Using PBEsol in SIESTA 5.4.2, we determine at which pressure the mean nearest-neighbour distance of Cs2TiCu2Se4 (P4_2/mcm) comes to 2.6644 Å, within 0.0020 Å. The data set covers the settings 0, 0.5, 1, 1.5 and 2 GPa and no others.

The search starts at 0 GPa, and the value there is 2.6953 Å. Because pressure usually brings the atoms closer together, a result that is too high tells us which side to search on. The next run uses 1 GPa and gives 2.6789 Å.

A linear estimate from the last two results puts the target near 1.88 GPa. We run the closest available setting, 2 GPa, and obtain 2.6642 Å. Since this lies within the tolerance, the search is finished.